# Identification of a crystal with the required formation energy among crystals that contain tungsten

Which of 12 crystals that contain tungsten has a formation energy of -0.8619 eV/atom, within 0.0300 eV/atom? Candidates are calculated one after another with PBE+D3(BJ) in GPAW. Earlier calculations give the following values of volume per atom for the candidates.

```
candidate,structure,volume per atom (Å³)
NbWMo2Se8,Pmm2,20.0
W4Se7S,P3m1,19.5
W2MoSe3S3,Cm,18.6
ReW3Se4S4,P3m1,18.4
WTeSe,P-6m2,21.8
W3SnSe7S,P3m1,20.6
WMoTe2Se2,P3m1,21.8
W2SeS3,Pm,18.1
W4TeS7,Cm,18.4
Ti2ReWS8,P-6m2,17.6
WMoO4,P-6m2,11.5
TaWS4,P-6m2,18.1
```

The choice is guided by a trend seen in earlier results for crystals that contain tungsten: the volume per atom and the formation energy mostly rise together. First, Ti2ReWS8 is calculated. Its formation energy is -0.9857 eV/atom. This is too low, so a crystal with a larger volume per atom is taken next: ReW3Se4S4, with 18.4 Å³. It gives -0.6263 eV/atom. Too high. A smaller volume per atom is chosen next, that of W2SeS3 (18.1 Å³), which yields -0.8603 eV/atom. The crystal sought is thus identified after three runs.